Selecting from crystals that contain tantalum by formation energy

Among 13 crystals that contain tantalum, we looked for a formation energy of -2.517 eV/atom, within 0.100 eV/atom. The formation energy was computed with RPBE in GPAW for one candidate at a time.

For each candidate, the mean nearest-neighbour distance is known from earlier calculations, as shown in the following table.

```
candidate    structure  mean nearest-neighbour distance (Å)
ZrTa2C3         I4/mmm                                 2.25
TaWGe4          P4/mmm                                 2.75
Ta3Fe            Fm-3m                                 2.78
LaTaP2Cl2         R-3m                                 2.63
K2TaNbO6        P4/mmm                                 2.19
LaTaP2I2          R-3m                                 2.78
TaC        zinc blende                                 2.10
TaC          rock salt                                 2.25
Ta2NbC3         I4/mmm                                 2.23
Ta2O5           I4/mmm                                 1.93
TaWSi4          P4/mmm                                 2.66
TaAl4W          P4/mmm                                 2.74
K2TaNbO6         Fm-3m                                 2.19
```

For crystals that contain tantalum, earlier results show that the formation energy is mostly higher where the mean nearest-neighbour distance is larger. The search made use of this.

1. The first calculation, for TaAl4W, gives -0.009 eV/atom.
2. The result exceeds the target. Ta2O5, with its smaller mean nearest-neighbour distance of 1.93 Å, gives -2.583 eV/atom.

This crystal meets the target of -2.517 eV/atom, and the search ends.